## Crystals of space group Cmmm with a specified density of states near the Fermi level

Which of the 9 crystals of space group Cmmm has a density of states near the Fermi level of 0.4 states/eV per atom, to within 0.1 states/eV per atom? Calculations with WC in Elk answer this, taking one candidate at a time. The atomic positions and cell shapes come from an earlier relaxation with PBEsol. Values of mean atomic mass, already known for all candidates, are as follows.

```
candidate  mean atomic mass (u)
NbMo                      94.43
TaW                      182.39
Zr3NbN4                   52.83
HfNbO4                    55.90
Zr2W                     122.10
TaNb                     136.93
AgMo                     101.91
MgSc2V2Cd                 54.75
TiW                      115.85
```

Earlier results for crystals of space group Cmmm show that those with a higher mean atomic mass mostly have a higher density of states near the Fermi level. This guides the choice of the next candidate.

Starting with NbMo, the calculated density of states near the Fermi level is 0.6 states/eV per atom.

Since the value lies above the target, HfNbO4 is chosen for its lower mean atomic mass of 55.90 u. It yields 0.5 states/eV per atom.

This crystal is the one sought, and the search ends after two runs.